Let us find the thickness of a film with (001) faces at which BaSe (rock salt) reaches an electron affinity of 2.203 eV, to within 0.020 eV. We try settings one at a time, calculating each with PySCF 2.15.1 at the PBE level. All crystal structures were first relaxed with r2SCAN, and the calculations were then done on those structures. The available settings are limited to 6.7, 10, 13.3 and 16.7 Å.

We start at 6.7 Å. The result is 1.941 eV. We began at one end of the range and got a value below the target. The search can only continue in one direction now. Trying 10 Å gives 2.158 eV. We moved in the right direction, just not far enough. The next run, at 16.7 Å, gives 2.252 eV. The target lies between the results at 10 Å and 16.7 Å, so we try 13.3 Å, which lies between them. It gives 2.202 eV. We are within the tolerance now, and the search stops.